Among 11 crystals that contain strontium, we look for a minimum direct gap of 3.17 eV, allowing 0.20 eV. Candidates are calculated one after another with HSE06 in VASP. For each candidate, the mean nearest-neighbour distance is already known from earlier calculations:

| candidate | structure | mean nearest-neighbour distance (Å) |
|---|---|---|
| SrSiO3 | cubic perovskite | 1.98 |
| Sr3CdO4 | Pm-3m | 2.53 |
| Sr3MgO4 | Pm-3m | 2.50 |
| SrHfO3 | R-3c | 2.16 |
| SrNiO2 | Cmcm | 2.04 |
| SrHfN2 | R-3m | 2.34 |
| SrWO4 | I4_1/a | 1.92 |
| SrCa2AsN | P4/mmm | 2.61 |
| Sr2TaAlO6 | Fm-3m | 2.09 |
| Sr2TeS | R-3m | 3.14 |
| SrSnO3 | I4/mcm | 2.16 |

Earlier results for crystals that contain strontium show that those with a larger mean nearest-neighbour distance mostly have a smaller minimum direct gap, which guides our choice among them.

SrHfN2 comes first, and its minimum direct gap is 1.82 eV. The value is too low, and SrNiO2, having a smaller mean nearest-neighbour distance of 2.04 Å, is therefore examined. It gives 3.28 eV. With this result the crystal meets the target of 3.17 eV, and we stop after two runs.